Here we search among crystals. There are 14 crystals of space group I4/mmm to choose from. We want a linear thermal expansion coefficient at 300 K of 15.14 ×10⁻⁶/K (within 0.60 ×10⁻⁶/K). Each calculation uses UPET with PET-OMAD-S and covers one candidate.

Each candidate's Debye temperature is known from earlier calculations. The table lists them.

```
candidate  elastic Debye temperature (K)
CaPd2P2                              373
V2In                                 398
HfAl3                                456
Hf2Cd                                218
Sc2AlN3                              941
NbPd3                                376
Ca2As                                344
BaZn2Si2                             350
V2Al                                 478
BaMg2Si2                             394
Nb2Mo                                314
Ca2Sb                                284
LaNi2B2C                             405
Ca2Bi                                226
```

Here a rule from crystals of space group I4/mmm helps. As the Debye temperature goes up, the linear thermal expansion coefficient at 300 K mostly goes down in these crystals. We choose accordingly.

We begin with Ca2Bi. Its calculated linear thermal expansion coefficient at 300 K is 18.65 ×10⁻⁶/K. Above the target, so the next candidate should have a higher Debye temperature. Ca2As, at 344 K, gives 22.37 ×10⁻⁶/K. Ca2As did not behave as the rule of thumb predicts. Its result lies further from the target. So more than the Debye temperature is at play. On to the next step. Since the value exceeds the target, the next candidate should have a higher Debye temperature. This is HfAl3, at 456 K, which yields 11.38 ×10⁻⁶/K. Fit a straight line to the last two points. The target falls at a Debye temperature of roughly 418 K. We pick LaNi2B2C (405 K), the nearest one left. We get 13.01 ×10⁻⁶/K. A linear estimate gives a Debye temperature of about 338 K. We choose BaZn2Si2, whose Debye temperature of 350 K is the closest remaining. The calculation gives 20.68 ×10⁻⁶/K. A linear estimate from the last two results points to a Debye temperature near 390 K. The closest remaining candidate is BaMg2Si2, with 394 K. Its result is 14.91 ×10⁻⁶/K. We have found the crystal we were looking for. The search is over.